One candidate at a time, HSE06@PBE calculations in GPAW give the band gap of 9 crystals of space group P2_1/m, until one reaches 9.8 eV within 0.1 eV. Before the calculations, each structure was relaxed with PBEsol.

The candidates, with their known mean atomic mass:

| candidate | mean atomic mass (u) |
|---|---|
| Rb2AgPO4 | 47 |
| MgCd3S4 | 61 |
| RbHS | 40 |
| NaLi2F3 | 16 |
| KHS | 24 |
| LaCN2Cl | 43 |
| HfGeO4 | 53 |
| NaHS | 19 |
| CdBiBrO2 | 87 |

For crystals of space group P2_1/m, earlier results show that a higher mean atomic mass mostly goes with a smaller band gap, and the choice of candidates follows this. First, CdBiBrO2 is calculated: 3.5 eV. The value is below the target. A candidate with a lower mean atomic mass, KHS at 24 u, gives 4.5 eV. The result is too low. Next is NaLi2F3, whose mean atomic mass is lower (16 u), giving 9.7 eV. The result is within tolerance, and the search ends with this crystal after three runs.